## Finding the share of Sb replaced by As that gives GaSb (zinc blende) a chosen transverse speed of sound

The aim is to set the share of Sb replaced by As so that GaSb (zinc blende) reaches a transverse speed of sound of 2.32 km/s, to within 0.01 km/s. Calculations with MACE-MPA-0 in MACE are used for this. The available settings are 0, 25, 50, 75 and 100 %. No others can be run.

The first run is at 50 %. It gives 2.29 km/s. That is too low. One run cannot show which way to go, so we try a second setting, at 100 %. It gives 2.56 km/s. The results at 50 % and 100 % bracket the target. We try 75 %, which lies between them, and get 2.32 km/s. This meets the target of 2.32 km/s. We stop here.

Here are all the runs from this section, listed in the order they were made.

<table>
<tr><th>share replaced (%)</th><th>transverse speed of sound (km/s)</th></tr>
<tr><td>50</td><td>2.29</td></tr>
<tr><td>100</td><td>2.56</td></tr>
<tr><td>75</td><td>2.32</td></tr>
</table>